The pressure at which ZnSnO2 (Pm) attains a given volume per atom

At what pressure does the volume per atom of ZnSnO2 (Pm) come to 12.5 Å³, within 0.1 Å³? This is settled by calculations with PBE+D3(BJ) in VASP. No settings other than 0, 4, 8, 12 and 16 GPa were accessible to the calculations.

Starting at 0 GPa, the result is 15.0 Å³. The value so far is too high. Since pressure lowers the volume per atom, the next setting is 4 GPa, which gives 14.0 Å³. Since the last step fell short in the right direction, the next run goes on to 8 GPa and gives 13.4 Å³. The step moved toward the target without reaching it. Going further, to 12 GPa, gives 12.9 Å³. Drawn through the last two runs, a straight line meets the target at about 15.2 GPa. The next run is at 16 GPa, the nearest setting, and gives 12.5 Å³. The search thus ends after five runs, the target of 12.5 Å³ being met within the tolerance.